### Zn3CdSe2S2 (P3m1): setting the density by biaxial strain in the (0001) plane

For Zn3CdSe2S2 (P3m1), runs with PBE in VASP 6.6.1 search for the biaxial strain in the (0001) plane that brings the density to 4.806 g/cm³, within 0.010 g/cm³. Sampling is restricted to -3.6, -2.4, -1.2 and 0 %, with nothing in between.

Starting at 0 % yields 4.731 g/cm³. So far the result is too low. Because stretching a crystal usually lowers its density, the search turns to -2.4 %. The run there gives 4.892 g/cm³. By a linear estimate, the target lies at about -1.1 %. Running at the nearest setting, -1.2 %, yields 4.811 g/cm³. After three runs, -1.2 % gives 4.811 g/cm³, which meets the target of 4.806 g/cm³.

Run log, in chronological order:

| strain (%) | density (g/cm³) |
|---|---|
| 0 | 4.731 |
| -2.4 | 4.892 |
| -1.2 | 4.811 |